Finding the biaxial strain in the (001) plane for a set mean nearest-neighbour distance in Zn3CdTe4 (Cm)

Here, PET-OMat-S calculations in UPET 0.3.1 locate the biaxial strain in the (001) plane that gives Zn3CdTe4 (Cm) a mean nearest-neighbour distance of 2.672 Å to within 0.001 Å. Only the settings -2.25, -1.5, -0.75 and 0 % are available for this search.

At 0 %, the first calculation gives 2.695 Å. The value so far is too high. Since stretching a crystal usually moves its atoms apart, the search moves to -0.75 %, which gives 2.687 Å. The last two runs, joined by a straight line, point to about -2.16 %. The search takes -2.25 %, the nearest available, and obtains 2.672 Å. This lies within the tolerance, so the search stops here.

All runs appear below in the sequence in which they were carried out.

```
strain (%)  mean nearest-neighbour distance (Å)
0                                         2.695
-0.75                                     2.687
-2.25                                     2.672
```